**Finding the pressure that gives GeSnTe2 (Pmn2_1) a chosen lattice parameter a**

We want to know at which pressure the lattice parameter a of GeSnTe2 (Pmn2_1) comes to 4.245 Å, allowing a deviation of 0.006 Å. Calculations with rev-vdW-DF2 in VASP give the answer. Calculations are available at 0, 1, 2, 3 and 4 GPa and at no other settings.

We start at 4 GPa. This gives 4.194 Å.
At this point the value is too low. It is known that pressure usually shortens the lattice parameters, so the search moves to 2 GPa. The result there is 4.248 Å.
Since this is close enough to 4.245 Å, the search is complete.
An interpolation between the runs places the exact value of 4.245 Å near 2.11 GPa.